Identifying which of the crystals that contain barium meets a set elastic constant C11

Among 9 crystals that contain barium, a crystal with an elastic constant C11 of 69 GPa, within 10 GPa, was sought. Candidates were calculated one after another using MACE-MPA-0 in MACE 0.3.16.

Earlier calculations had already given formation energy for every candidate. These values are listed below.

\begin{tabular}{lr}
\hline
candidate & formation energy (eV/atom) \\
\hline
Ba4AlGa3Si4H4 (P3m1) & -0.457 \\
BaGe5 (P6/mmm) & -0.156 \\
Ba3GaO (Pm-3m) & -1.168 \\
Ba2HfTe4 (I4/mmm) & -1.331 \\
Ba3ZrHf2O9 (P4/mmm) & -3.478 \\
BaLi2O2 (I4\_1/amd) & -2.005 \\
BaSrBi5Sb (P4/mmm) & -0.465 \\
BaCaNb2O6 (Fm-3m) & -2.846 \\
Ba2HfTaO6 (P4/mmm) & -3.250 \\
\hline
\end{tabular}

Candidates were picked using a trend seen in earlier results for crystals that contain barium, where those with a higher formation energy mostly showed a lower elastic constant C11.

1. The first candidate was Ba2HfTaO6, with an elastic constant C11 of 292 GPa.
2. Since the last result exceeded the target, BaSrBi5Sb was tried next, as its formation energy of -0.465 eV/atom was higher. It gave 53 GPa.
3. The result was below the target, so the next candidate had a lower formation energy. This was Ba2HfTe4 (-1.331 eV/atom), which gave 76 GPa.

With a result within the tolerance around the target of 69 GPa, this crystal was taken as the match after three runs.